Sought: the biaxial strain in the (001) plane at which MnNi6Pt5 (P4/mmm) has a density of 14.65 g/cm³, within 0.01 g/cm³. Calculations with r2SCAN in VASP 6.6.1. Only the settings -2, -1, 0, +1 and +2 % are available for runs.

The first run, at 0 %, gives 14.72 g/cm³. The result is too high, and stretching a crystal usually lowers its density. The search therefore continues with +1 %, giving 14.65 g/cm³. That matches 14.65 g/cm³ within tolerance, and the search stops here, after two runs.